The task is to find the strain along [110] under uniaxial stress at which Ba2HfTiO6 (P4/mmm) has a density of 7.387 g/cm³, to within 0.008 g/cm³. The density is calculated with PBEsol in VASP. Runs are possible at -3, -2, -1 and 0 % and at no other setting.

We start at 0 %. The result is 7.327 g/cm³. The value so far is too low. Since stretching a crystal usually lowers its density, the next setting to try is -1 %, which gives 7.365 g/cm³. A straight line through the last two runs reaches the target at about -1.6 %. The nearest available setting is -2 %, which gives 7.403 g/cm³. Between the neighbouring settings -2 % and -1 % the result passes the target of 7.387 g/cm³, but neither of them lands within the tolerance. Of the two, -2 % comes closest, giving 7.403 g/cm³. Drawing a straight line between the two results, the target would be reached at about -1.6 %.